### Search over biaxial strain in the (001) plane for a target band gap in TaNbO5 (P2_1/m)

Goal: find the biaxial strain in the (001) plane at which the band gap of TaNbO5 (P2_1/m) reaches 1.52 eV, within 0.01 eV. We run PBEsol calculations in GPAW. The only settings we can calculate are 0, +1.2, +2.4 and +3.6 %.

We begin with 0 %, which yields 1.81 eV. Since the first run already uses an extreme setting and its value is too high, the search can only move one way. +2.4 % is next and gives 1.61 eV. Drawing a straight line through the last two points puts the target near +3.5 %. At +3.6 %, the nearest option, we obtain 1.52 eV. The result falls within the tolerance, and the search ends.